In this example we search among 10 crystals of three elements. The goal is a band gap of 3.01 eV, within 0.10 eV. We run r2SCAN calculations in VASP 6.6.1, one candidate after another. Keep in mind how the structures were prepared. They were relaxed earlier with PBEsol. Before starting, look at the mean atomic mass. The table gives it for all candidates.

```
candidate  structure  mean atomic mass (u)
SrCd2Si2      I4/mmm                 73.72
Zr3HfSe8       P-43m                 90.33
ZnCd2S3        I-4m2                 64.40
SiGeSn          Ima2                 73.14
CoNi3Si8        Cmmm                 38.31
CaZnF4          Cmmm                 30.24
Pb5TeSe4        C2/m                147.95
Zr3TiO8         Pmm2                 37.46
TaAgW3            Cm                168.07
MnAuS2          R-3m                 79.01
```

Earlier results for crystals of three elements show a trend. Those with a higher mean atomic mass mostly have a smaller band gap. We use this to guide our choice.

1. The first candidate is CaZnF4. Its band gap comes out as 5.64 eV.
2. The value lies above the target. The next candidate should have a higher mean atomic mass. Zr3HfSe8 has 90.33 u, and it gives 0.84 eV.
3. A straight line through the last two results puts the target at a mean atomic mass of about 63.16 u. Of the remaining candidates, ZnCd2S3 comes nearest (64.40 u), and it gives 1.83 eV.
4. By a straight line through the last two points, the target lies near 33.49 u in mean atomic mass. Zr3TiO8 (37.46 u) is nearest and gives 3.01 eV.

So this crystal matches the target of 3.01 eV. We can stop the search now.